Goal: a transverse speed of sound of 4.9 km/s, with a tolerance of 0.1 km/s. Candidates: 14 crystals that contain magnesium. Method: PET-MAD-S 1.6 in UPET, one crystal per run. Candidates and their mean nearest-neighbour distance, from earlier calculations:

| candidate | structure | mean nearest-neighbour distance (Å) |
|---|---|---|
| BaMgBr2F2 | Cm | 2.324 |
| Mg2SnPb2S5 | R3m | 2.774 |
| MgCd4Te5 | R3m | 2.823 |
| Mg2AlAgS4 | Ama2 | 2.331 |
| MgZn4S5 | I-4m2 | 2.349 |
| MgAl2Se4 | spinel | 2.549 |
| CaMgInAgSe4 | I-4 | 2.620 |
| MgGeSbAs | I2_12_12_1 | 2.558 |
| Y3MgN | Pm-3m | 2.636 |
| MgTiB4 | Immm | 1.972 |
| MgZnSe2 | R-3m | 2.687 |
| MgTe | wurtzite | 2.800 |
| MgIn2As | Cm | 2.759 |
| Mg4Sb2O9 | P-3c1 | 1.994 |

Among crystals that contain magnesium, those with a larger mean nearest-neighbour distance mostly have a lower transverse speed of sound, according to earlier results. The choice follows that.

MgCd4Te5 comes first, with a transverse speed of sound of 1.4 km/s. Too low. A crystal with a smaller mean nearest-neighbour distance comes next: Mg4Sb2O9, at 1.994 Å. It gives 4.3 km/s. Below target, so MgTiB4 is chosen for its smaller mean nearest-neighbour distance of 1.972 Å. It yields 6.5 km/s. In total, three runs were made. Following the rule that guided the search, the results point to a mean nearest-neighbour distance between 1.972 Å and 1.994 Å. No untried candidate has a mean nearest-neighbour distance there. The closest one was Mg4Sb2O9, at 4.3 km/s. This ends the search without a match.